The target is a density of 7.147 g/cm³ for Nb4AlC3 (P6_3/mmc), with a tolerance of 0.010 g/cm³. Runs with PET-OMAD-S in UPET are made at different values of the biaxial strain in the (11-20) plane until it is met. Calculations are available only at -2.25, -1.5, -0.75 and 0 %.

A first run at −1.5 % gives 7.219 g/cm³.

The value so far is too high. It is known that stretching a crystal usually lowers its density. The next run therefore uses −0.75 %, which gives 7.149 g/cm³. This meets the target of 7.147 g/cm³ within the tolerance. Two runs were needed in total.